For Sc2AlGaN4 (P3m1), find the strain along [1-100] under uniaxial stress that gives a band gap of 2.266 eV, to within 0.007 eV. You compute each setting with PBEsol in VASP. Only the settings -3.6, -2.4, -1.2 and 0 % are available for runs.

The first run, at 0 %, gives 2.200 eV.

The first value is too low, and the setting behind it already lies at the edge of the range. The remaining candidates all lie on one side, and −2.4 % comes next. It yields 2.287 eV.

Since the results at −2.4 % and 0 % bracket the target, you try −1.2 %, which lies between them, and get 2.252 eV.

The target of 2.266 eV lies between the results for −2.4 % and −1.2 %, which are neighbours among the available settings. Neither result falls within the tolerance, so the search ends without a match. The closest is −1.2 % with 2.252 eV, and linear interpolation puts the target at about −1.7 %.